Which of 14 crystals that contain selenium has a Young's modulus of 70.13 GPa, within 2.00 GPa? To find out, we calculate the Young's modulus of one candidate after another with PET-OMat-S+D3(BJ) in UPET. Previous calculations have established the volume per atom of each candidate. These values are collected here.

| candidate | structure | volume per atom (Å³) |
|---|---|---|
| HfSeS | P-3m1 | 22.89 |
| Zn3Te2Se | P3m1 | 26.34 |
| Mg5PbTe2Se4 | Cm | 29.23 |
| Zn2BeSe2S | Imm2 | 19.50 |
| SrMgSe2 | R-3m | 24.69 |
| Hf2Se3S | Cm | 23.69 |
| Mo4TeSe7 | Cm | 20.38 |
| InSb3Te3Se3 | Pm | 28.51 |
| GaInSeS | Cm | 23.83 |
| Cd2HgSe3 | P3m1 | 28.97 |
| Mg3TeSe2 | I-4m2 | 28.10 |
| Bi4TeSeS4 | Cm | 27.45 |
| W2TeSe3 | Pmm2 | 21.22 |
| Al2In2Se3S | P3m1 | 25.75 |

In earlier results for crystals that contain selenium, crystals with a larger volume per atom were mostly found to have a lower Young's modulus. This is taken into account when selecting the next candidate.

The first candidate is Mg3TeSe2, and its Young's modulus comes out as 35.43 GPa.

Since the value is too low, the next candidate is HfSeS, with a smaller volume per atom of 22.89 Å³. Its result is 69.68 GPa.

Since this is within the tolerance of the target, no further crystals need to be examined.